The aim is to find, among 11 crystals that contain tantalum, one with a Drude plasma energy of 3.83 eV, within 0.20 eV. Candidates are calculated one by one with r2SCAN in the unnamed plane-wave code.

The table lists the volume per atom of each candidate, taken from earlier calculations.

| candidate | structure | volume per atom (Å³) |
|---|---|---|
| Ti2TaMo3 | P4/mmm | 16.05 |
| TaP | NiAs type | 15.69 |
| Ta2Si | I4/mcm | 16.01 |
| Ta2NbMo3 | P4/mmm | 16.63 |
| TaW3 | Cmmm | 16.33 |
| TiTaRu2 | P-6m2 | 15.31 |
| TaCuRhRu | P4mm | 14.18 |
| TiTaW2 | Heusler | 16.36 |
| Ta2CuRu | I4/mmm | 15.20 |
| TaNbC | P-3m1 | 13.97 |
| Ta3W | Fm-3m | 17.37 |

Among crystals that contain tantalum, a larger volume per atom has mostly gone with a higher Drude plasma energy in earlier results. The choice follows this trend. First: TaNbC. Result: 3.47 eV. Below the target. TaCuRhRu has a larger volume per atom, 14.18 Å³, and gives 3.97 eV. This crystal meets the target of 3.83 eV, and the search ends after two runs.